For CoPdSeO (R3m), we seek the strain along [0001] under uniaxial stress that brings the Fermi velocity to 2.010 ×10⁵ m/s, allowing a deviation of 0.010 ×10⁵ m/s. The values come from GPAW 26.7.0 calculations with WC. The structures used here are those obtained from a preceding relaxation with PBEsol. Calculations are available at -1.5, -0.75, 0, +0.75 and +1.5 % and at no other settings.

A first calculation is made at -0.75 % and returns 2.145 ×10⁵ m/s. With only one value, and that one above the target, the direction of the next step is not yet known. A run at +0.75 % is therefore added, giving 2.007 ×10⁵ m/s. With this result inside the tolerance, the search stops here, having taken two runs. An interpolation between the runs places the exact value of 2.010 ×10⁵ m/s at about +0.717 %.